Target: a mean nearest-neighbour distance of 3.1183 Å, within 0.0070 Å. Candidates: 8 crystals that contain strontium. Each is calculated with SevenNet-0 in SevenNet, one at a time. The candidates and their known mean atomic mass are listed here.

```
candidate   structure  mean atomic mass (u)
Sr3CrN3        P6_3/m                 50.98
SrEuSe2        P4/mmm                 99.38
SrMgF4         Cmc2_1                 31.32
BaSrRu2O6      P4/mmm                 52.31
Sr2TaBiO6      P4/mmm                 66.12
Sr3ZrRuO7        I4mm                 47.26
Sr2MgSn2O7    P-42_1m                 45.75
Sr2ZrNbO6        C2/m                 45.54
```

The choice is guided by earlier results for crystals that contain strontium. In these, the mean nearest-neighbour distance is mostly larger where the mean atomic mass is higher.

First candidate: Sr2ZrNbO6. Result: 2.1633 Å. This is too low. A crystal with a higher mean atomic mass is next: SrEuSe2, with 99.38 u. It gives 3.1197 Å. This crystal is the one that was looked for.